Using LDA in GPAW, we calculate the minimum direct gap of WMoTe3Se (P3m1) at several settings of the biaxial strain in the (0001) plane, looking for the one that gives 0.48 eV within 0.02 eV. The geometry of each crystal comes from an earlier relaxation with rev-vdW-DF2, a separate method. Runs are available at -1.2, 0, +1.2 and +2.4 % and at no other settings.

Starting at 0 %, the calculation returns 0.67 eV. The value is above the target, but a single run does not show the direction. A second run at +2.4 % gives 0.48 eV. This is within the tolerance of the target, so the search ends here after two runs.